Problem: find the strain along [11-20] under uniaxial stress at which the transverse strain of BaSrO2 (P-6m2) reaches 0.6 % within 0.1 %. The transverse strain is calculated with rigid-ion Morse in LAMMPS 22 Jul 2025. The set of permitted settings is restricted to -2, -1, +1 and +2 %.

The first run, at +2 %, gives -0.6 %.

The current result is too low, and a crystal that is stretched in one direction usually shrinks across it. The search therefore moves to -1 %. Result: 0.3 %.

The linear estimate based on the last two runs is -2.0 %. At -2 %, the nearest setting available, the result is 0.6 %.

The tolerance is met, and no further runs are needed. The search took three runs.